For TiWO4 (Cmmm), the biaxial strain in the (100) plane is sought at which the density equals 7.77 g/cm³ to within 0.03 g/cm³. The runs were made in VASP 6.6.1 with PBE. Only the settings -4.5, -3, -1.5 and 0 % are available for the runs.

A first run was made at 0 %, giving 7.38 g/cm³.

The value obtained so far is too low. Since stretching a crystal usually lowers its density, the next run is made with −1.5 %, which gives 7.56 g/cm³.

A linear estimate from the last two runs places the target near −3.3 %. The closest available setting is −3 %, where 7.75 g/cm³ was obtained.

This agrees with the target of 7.77 g/cm³ within the tolerance. The search is therefore completed, after three runs.

The runs reported so far are collected in the following table, in the order in which they were made.

```
strain (%),density (g/cm³)
0,7.38
-1.5,7.56
-3,7.75
```